This search asks which volume per atom gives ZnS (zinc blende) a band gap of 2.27 eV, to within 0.01 eV. Each step is a revPBE calculation in the unnamed plane-wave code. Only the settings 19.545, 19.727, 19.785, 19.889, 20.303 and 20.516 Å³ are available for calculation.

A first calculation at 20.516 Å³ yields 2.07 eV.
No setting lies past the first one, and that first run gives a value that is too low. The search therefore turns to the remaining side and tries 19.785 Å³, which produces 2.22 eV.
A linear estimate places the target around 19.541 Å³. We take the nearest setting, 19.545 Å³, and obtain 2.27 eV.
With 2.27 eV at 19.545 Å³, the search reaches its goal of 2.27 eV after three runs.